Problem: which of 14 crystals of space group C2 has a band gap of 3.6 eV, within 0.2 eV? The band gap is calculated with PBEsol in CP2K, one candidate at a time. The structures used here are those relaxed with PBE.

The following table lists the mean atomic mass of the candidates, which is known beforehand.

```
candidate         mean atomic mass (u)
SiGe3O8                           31.2
YSc2Al2InN6                       36.0
Al2AsP                            40.0
LaScNb2O8                         41.5
Ta3SiGe5                         103.8
YSc3Al2N6                         30.1
Y2Sc4Al3GaIn2N12                  37.8
ScAlSi2O7                         21.8
Sc2Ta2Al3GaSi4                    59.6
Y2Sc4AlGa3In2N12                  41.3
ZrTiSi3Ge                         49.3
TiSiO4                            23.3
ZrHf2CN2                          81.4
ZrSiO4                            30.6
```

Earlier results for crystals of space group C2 show that those with a higher mean atomic mass mostly have a smaller band gap. This guides the choice of the next candidate. Ta3SiGe5 is calculated first and gives 0.0 eV. Too low, so a lower mean atomic mass is chosen: Sc2Ta2Al3GaSi4, at 59.6 u. Result: 0.0 eV. To raise the result, ScAlSi2O7 is taken next, with a lower mean atomic mass of 21.8 u. It gives 4.5 eV. The linear estimate from the last two results is a mean atomic mass of about 29.4 u. The closest remaining candidate is YSc3Al2N6, at 30.1 u, which gives 0.4 eV. Fitting a straight line to the last two results gives a mean atomic mass of roughly 23.6 u. Of those left, TiSiO4 (23.3 u) is nearest, and its value is 3.5 eV. The result is within the tolerance, so this is the crystal that was looked for.